Finding the pressure that gives NaNO3 (R-3c) a target lattice parameter a

Goal: a lattice parameter a of 4.9565 Å (tolerance 0.0060 Å) for NaNO3 (R-3c), by adjusting the pressure. Method: SCAN in VASP. The available settings are limited to 0, 2.5, 5 and 7.5 GPa, and I have no runs at any other value.

The first run, at 0 GPa, gave 5.0595 Å.

The last value was too high. Because pressure usually shortens the lattice parameters, I chose 5 GPa for the next run, and it gave 4.9569 Å.

The result lies within the tolerance of the target, so no further runs are needed.